Objective: find the biaxial strain in the (100) plane at which the refractive index at 589 nm of SrSnO3 (Imma) reaches 2.070 within 0.004. Each run is an r2SCAN calculation in VASP 6.6.1. Runs are available only at the following settings: -2, -1, 0, +1 and +2 %.

Starting at -1 %, the result is 2.006. Since the value falls short of the target and a single point gives no slope, a run at +1 % follows. Result: 2.045. The last two results, joined by a straight line, put the target near +2.3 %. The run is made at +2 %, the closest available setting, and gives 2.072. The result agrees with the target of 2.070 within the tolerance. The search is complete after three runs.